### Finding a target band gap among crystals that contain cadmium

The aim was to find which of 14 crystals that contain cadmium had a band gap of 0.797 eV, within 0.050 eV. The band gap was calculated for one candidate at a time with TPSS in VASP. Before these calculations, all structures were relaxed with r2SCAN.

The following table lists the mean atomic mass of each candidate, which was known before any calculation.

| candidate | mean atomic mass (u) |
|---|---|
| Cd4Te3Se (Cm) | 113.9 |
| Mg2CdWSe6 (Imm2) | 81.9 |
| Cd2SnPb2Se5 (R3m) | 115.3 |
| Zn2Cd3Se5 (R3m) | 86.3 |
| Cd2PbO4 (Pbam) | 70.9 |
| CdPbTeS (R3m) | 119.8 |
| Cd2SnPb2Te5 (R3m) | 139.6 |
| HfCd4SnO8 (P2/m) | 62.5 |
| Cd4Te3Se (R3m) | 113.9 |
| In2CdS4 (Ama2) | 67.2 |
| Cd2SbBr (R-3m) | 106.6 |
| In2CdS4 (I-4) | 67.2 |
| Cd2SnPb2S5 (R3m) | 91.8 |
| AlInCdTe2S2 (C2) | 81.9 |

Earlier results for crystals that contain cadmium showed that those with a higher mean atomic mass mostly had a smaller band gap. This guided the choice of candidates. First, In2CdS4 (Ama2) was calculated, giving 1.256 eV. The result was above the target, and the next candidate was chosen with a higher mean atomic mass. This was Zn2Cd3Se5 (86.3 u), which gave 0.817 eV. The search ended here, since this crystal was the one being looked for.